At which pressure does the lattice parameter c of Si3Ge2SnC2 (Cmm2) reach 5.28 Å, within 0.01 Å? This section answers the question with r2SCAN calculations in VASP 6.6.1. You may choose only among 0, 2.5, 5 and 7.5 GPa, since no other settings can be run.

We start at 0 GPa. This gives 5.32 Å.
At this point the value is too high. It is known that pressure usually shortens the lattice parameters, so the search moves to 2.5 GPa. The result there is 5.28 Å.
That meets the target: at 2.5 GPa, the value is 5.28 Å.